The task is to find, among 14 crystals that contain palladium, one whose maximum atomic spin moment is 3.8 μB to within 0.1 μB. Each candidate is calculated in turn with r2SCAN in Quantum ESPRESSO 7.5. These calculations start from structures that had already been relaxed with PBEsol.

We start from known values. The density of states near the Fermi level of each candidate has been calculated before, and the table shows the results.

| candidate | DOS within 0.2 eV of the Fermi level (states/eV per atom) |
|---|---|
| Fe2PdPt (I4/mmm) | 0.557 |
| BaMnPd2 (P4/mmm) | 0.384 |
| FePdPt2 (Pmmm) | 0.633 |
| FeNiPdPt (Pmmm) | 0.542 |
| MnCoNiPd (Pmm2) | 0.533 |
| Ni2PdPt (Pmm2) | 1.269 |
| MnFe6Pd (P4/mmm) | 0.636 |
| Ni2Pd (P-6m2) | 1.788 |
| Fe6PdPt (P4/mmm) | 0.860 |
| MnFeNiPd (P4mm) | 0.553 |
| FePd (CsCl type) | 1.050 |
| Ni2Pd (CdI2 type) | 1.344 |
| Fe3PdPt (P4mm) | 0.547 |
| NiPd (P-3m1) | 1.624 |

For crystals that contain palladium, earlier results suggest that the maximum atomic spin moment tends to be smaller when the density of states near the Fermi level is higher. We let this guide the search. For the first candidate, MnFe6Pd, we obtain a maximum atomic spin moment of 3.5 μB. Too low. We therefore choose MnCoNiPd, whose density of states near the Fermi level is lower (0.533 states/eV per atom), and find 3.8 μB. Since this crystal meets the target, the search is finished after two runs.